Adjusting biaxial strain in the (001) plane to reach a specified density in LiGa2Pd (Heusler)

Which biaxial strain in the (001) plane gives LiGa2Pd (Heusler) a density of 7.366 g/cm³, to within 0.005 g/cm³? This is determined by calculations with r2SCAN in GPAW 26.7.0. Runs are possible at 0, +0.8, +1.6 and +2.4 % only.

Starting at +2.4 % gives 7.278 g/cm³. The search moves to +0.8 %, because the value is too low and stretching a crystal usually lowers its density. At +0.8 % the result is 7.341 g/cm³. From the last two runs, a linear estimate gives roughly +0.17 %. The closest setting that can be used is 0 %. It yields 7.368 g/cm³. That meets the target of 7.366 g/cm³. Search complete.

All runs described above are listed below in the order in which they were made.

```
strain (%)  density (g/cm³)
2.4                   7.278
0.8                   7.341
0                     7.368
```